We screen 16 crystals of space group I4mm for an effective electron mass of 1.47 mₑ, with a tolerance of 0.05 mₑ. Each calculation uses PBE in VASP and treats a single candidate.

Previous calculations provide the band gap for all candidates. The table below collects them.

| candidate | band gap (eV) |
|---|---|
| La3BiCl4O4 | 3.97 |
| BaCaTi2O6 | 2.08 |
| La3ScCl4O4 | 3.98 |
| Li3AgBrCl3 | 2.35 |
| ZnPb4Se4S | 0.44 |
| ZrHfPb2O6 | 2.25 |
| BaLaInO4 | 2.91 |
| CaLaAlO4 | 3.05 |
| Cs2SnICl5 | 1.69 |
| BaSrTi2O6 | 1.81 |
| YGaPbO4 | 1.59 |
| SrLaInO4 | 2.88 |
| Lu2AlGa2N5 | 0.64 |
| YBiTeO2 | 0.76 |
| ZrSnPb2O6 | 2.38 |
| ZnSn2PbO4 | 1.40 |

Among crystals of space group I4mm, those with a larger band gap mostly have a larger effective electron mass, according to earlier results. The search uses this trend. The search begins with YBiTeO2. Its effective electron mass is 0.18 mₑ. The result is too low. We therefore pick a crystal with a larger band gap: CaLaAlO4, at 3.05 eV. It gives 0.68 mₑ. The value lies below the target, so we move to a larger band gap. La3ScCl4O4 has 3.98 eV and gives 2.20 mₑ. The result is too high. We therefore pick a crystal with a smaller band gap: La3BiCl4O4, at 3.97 eV. It gives 0.78 mₑ. A total of four runs did not yield the wanted crystal. The search rule, together with these results, points to a band gap between 3.97 eV and 3.98 eV. None of the untried candidates has a band gap within these bounds. The result closest to the target was that of La3BiCl4O4, at 0.78 mₑ.